## Exercise: a search through crystals that contain nitrogen for a chosen density

In this exercise, we search 11 crystals that contain nitrogen for one with a density of 6.580 g/cm³, to within 0.200 g/cm³. Each candidate is calculated separately with PET-OMat-S in UPET 0.3.1.

The table below lists the mean atomic mass of each candidate, which is already known.

```
candidate  structure  mean atomic mass (u)
Ga2InN3           Cm                    49
Zr4CN3          C2/m                    52
Hf3Si3N8         P-6                    52
ScAl2InN4       P2/m                    34
AlIn3N4         Pmm2                    53
Ta2N           P-31m                   125
Zr2Hf2CN3        R3m                    74
Al3As3N8          Pm                    30
Nb4C4N            Cm                    48
Ga6AsN5         P31m                    47
ZrRu5N6        P-3m1                    57
```

Among crystals that contain nitrogen, earlier results show the density mostly rising with the mean atomic mass: a higher mean atomic mass usually means a higher density. This guides the search.

1. Starting with Zr4CN3, we get a density of 7.027 g/cm³.
2. That is too high, so the next candidate should have a lower mean atomic mass: Nb4C4N, with 48 u. It gives 6.583 g/cm³.

This is within the tolerance, so this crystal is the one we were looking for.